Among 11 crystals of space group Fm-3m, a crystal is sought whose net spin moment per atom equals 1.8 μB to within 0.1 μB. Candidates are calculated one after the other with r2SCAN+rVV10 in VASP. All values refer to crystal structures that had been relaxed with PBEsol in an earlier step. Values of the density of states near the Fermi level, known from earlier calculations, are tabulated below for all candidates.

```
candidate   DOS within 0.2 eV of the Fermi level (states/eV per atom)
Fe3Rh                                                            0.32
Sr2FeMoSe6                                                       0.70
GaFe3                                                            0.92
La2AlFeSe6                                                       0.55
La2AlFeS6                                                        0.45
Sr2FeMoO6                                                        0.16
Fe3Sn                                                            0.80
K2LiMnF6                                                         0.45
Fe3Si                                                            0.68
FeW3                                                             0.52
V2SnPbO6                                                         0.31
```

Among crystals of space group Fm-3m, a higher density of states near the Fermi level has mostly gone with a larger net spin moment per atom in earlier results, and the search makes use of this. Starting with FeW3, the calculation gives a net spin moment per atom of 0.5 μB. As the value falls short of the target, the next candidate is chosen with a higher density of states near the Fermi level. This is GaFe3 (0.92 states/eV per atom), which yields 1.8 μB. This identifies the crystal sought, after two runs.